Goal: find, among 11 films that contain arsenic, a crystal whose ionisation energy is 5.225 eV give or take 0.020 eV. Method: PBE, code: GPAW 26.7.0, one crystal per run. Keep in mind that the geometries were taken from a PBEsol relaxation done beforehand. The table below lists the band gap of each candidate, taken from earlier calculations.

```json
[
  {"candidate": "Al2Ga2AsP2Cl3(100)", "crystal structure": "–", "film": "10 Å, As at the surface", "band gap (eV)": 1.34},
  {"candidate": "AlInAsP(010)", "crystal structure": "Pm", "film": "18.4 Å", "band gap (eV)": 0.99},
  {"candidate": "Al2AsP(010)", "crystal structure": "Pmc2_1", "film": "20.4 Å", "band gap (eV)": 1.39},
  {"candidate": "Cd2AsI(11-20)", "crystal structure": "R3m", "film": "9.0 Å", "band gap (eV)": 1.23},
  {"candidate": "B3AsP2(110)", "crystal structure": "–", "film": "10 Å, As at the surface", "band gap (eV)": 0.53},
  {"candidate": "In2AsP(11-20)", "crystal structure": "P3m1", "film": "8.4 Å", "band gap (eV)": 1.32},
  {"candidate": "Al2InAs3(11-20)", "crystal structure": "P3m1", "film": "4.1 Å", "band gap (eV)": 1.78},
  {"candidate": "Ga2SbAs(11-20)", "crystal structure": "R3m", "film": "10.4 Å", "band gap (eV)": 0.51},
  {"candidate": "CdSnAs2(110)", "crystal structure": "I-42d", "film": "4.3 Å", "band gap (eV)": 1.08},
  {"candidate": "Al2GaAs2P(11-20)", "crystal structure": "P3m1", "film": "4.0 Å", "band gap (eV)": 1.89},
  {"candidate": "AlGa4InAs2P4(010)", "crystal structure": "Cm", "film": "5.9 Å", "band gap (eV)": 0.18}
]
```

For films that contain arsenic, earlier results show an ionisation energy that is mostly higher where the band gap is larger. We let this guide which candidate to try. We begin with Al2Ga2AsP2Cl3(100) and obtain 5.337 eV. That is too high, so next we take a crystal with a smaller band gap: CdSnAs2(110), whose band gap is 1.08 eV. It gives 5.230 eV. This is close enough to the target of 5.225 eV, and the search ends with this crystal after two runs.